Search over strain along [010] under uniaxial stress for the target minimum direct gap of Al2GaInP4 (Pm)

We looked for the strain along [010] under uniaxial stress at which the minimum direct gap of Al2GaInP4 (Pm) comes to 1.823 eV, allowing a tolerance of 0.006 eV. Each run used r2SCAN in VASP 6.6.1. Calculations are available only at the following settings: -1.5, -0.75, 0, +0.75 and +1.5 %.

A first calculation at 0 % yields 1.844 eV. The result lies above the target. To learn which way to move, a second run was made at -0.75 %, and it gives 1.870 eV. A straight-line estimate through the last two runs lands at about +0.61 %. Since +0.75 % is the nearest available setting, that was run next, giving 1.812 eV. Neither 0 % nor +0.75 % gives a result within the tolerance, although these two neighbours enclose the target of 1.823 eV. A straight line between their results reaches the target near +0.49 %. The best available setting is +0.75 %, which gives 1.812 eV.